On the biaxial strain in the (110) plane at which Zr2HfTiO8 (I-42m) attains a set volume per atom

Sought: the biaxial strain in the (110) plane at which the volume per atom of Zr2HfTiO8 (I-42m) reaches 10.797 Å³, within 0.010 Å³. This is answered by calculations with PBEsol in the unnamed code. Calculations are possible at -3, -2, -1 and 0 % and at no other setting.

The search begins at −3 %, which gives 10.598 Å³.

The value so far is too low. Since stretching a crystal usually gives it more volume, −2 % was run next. It gave 10.703 Å³.

The last two runs, joined by a straight line, point to about −1.1 %. At −1 %, the nearest available, 10.794 Å³ is obtained.

This is within the tolerance of the target, and the search ends.